## BaSrTi2O6 (P4/mmm): the biaxial strain in the (001) plane required for a prescribed minimum direct gap

For BaSrTi2O6 (P4/mmm), we searched for the biaxial strain in the (001) plane yielding a minimum direct gap of 1.916 eV within 0.006 eV, with each run calculated at the LDA level in SIESTA 5.4.2. Structural relaxation preceded these calculations and was done with r2SCAN. Runs can be carried out only at -0.8, 0, +0.8 and +1.6 %, with no intermediate settings.

At 0 %, the initial run returns 1.963 eV. The result lies above the target. Because the direction of change is not yet known, a second run at +0.8 % was performed, which gives 1.929 eV.

The last step went in the right direction but not far enough, so we continued further to +1.6 %, which gives 1.901 eV. Between the neighbouring settings +0.8 % and +1.6 %, the result passes through the target of 1.916 eV, yet neither of them lies within the tolerance. The setting +0.8 % comes closest, giving 1.929 eV, and a straight line between the two results reaches the target at about +1.17 %.